We have 11 crystals that contain germanium and want one with a minimum direct gap of 2.31 eV, within 0.08 eV. The minimum direct gap is calculated for one candidate at a time, with PBE using GPAW 26.7.0. For each candidate, the mean nearest-neighbour distance is known from earlier calculations:

```
candidate	structure	mean nearest-neighbour distance (Å)
GeSnTe2	R-3m	3.062
HfSi5Ge6	C2	2.452
HfZnCdGeO6	R3	1.986
SiGe	Pnma	2.403
HfSiGe2O8	Immm	1.871
HfGePb2N4	Cm	2.030
GeSnTeSe	P4mm	2.801
TiGeO4	Pmn2_1	1.922
Al2GeSnO6	R3	1.958
Si9Ge	Cm	2.374
HfGeO3	cubic perovskite	2.227
```

Among crystals that contain germanium, earlier results show a general pattern: where the mean nearest-neighbour distance is larger, the minimum direct gap is mostly smaller. This helps guide the search.

For the first candidate, GeSnTe2, the minimum direct gap is 0.28 eV. As the value falls short of the target, a crystal with a smaller mean nearest-neighbour distance is chosen next. This is HfGeO3, at 2.227 Å, and the result is 1.87 eV. Joining the last two results with a straight line points to a mean nearest-neighbour distance near 1.996 Å. The closest remaining candidate is HfZnCdGeO6, at 1.986 Å, which yields 2.35 eV. This crystal therefore meets the target, and the search stops after three runs.